We searched 14 crystals of space group P4/mmm for one with a formation energy of -2.272 eV/atom, within 0.100 eV/atom. Each candidate was calculated in turn with r2SCAN in the unnamed plane-wave code.

We list below the mean nearest-neighbour distance of each candidate. The values come from earlier calculations.

| candidate | mean nearest-neighbour distance (Å) |
|---|---|
| TiNi | 2.6061 |
| KLaHf2O6 | 2.2102 |
| MgZn3P2S | 2.4705 |
| TiNiSi2 | 2.5809 |
| Fe4Co3Pt | 2.4685 |
| Zr3HfO8 | 2.1987 |
| CoNiSi4 | 2.3012 |
| ZrHfPb2O6 | 2.2402 |
| Ta3Ru2W | 2.7332 |
| Ta4WMo5 | 2.7665 |
| Mg6Zn2GaN | 2.4071 |
| Al3CuRu2 | 2.5454 |
| Ba2InSbO6 | 2.1841 |
| Sc2GaCu | 2.8547 |

Earlier results for crystals of space group P4/mmm show that those with a larger mean nearest-neighbour distance mostly have a higher formation energy. We used this to guide the choice.

The first calculation, for TiNi, gives -0.312 eV/atom. The value is too high. The next candidate, CoNiSi4, has a smaller mean nearest-neighbour distance of 2.3012 Å and gives -0.432 eV/atom. To lower the result, we chose Ba2InSbO6, whose mean nearest-neighbour distance is smaller (2.1841 Å). This gives -2.342 eV/atom. This is the crystal that was sought.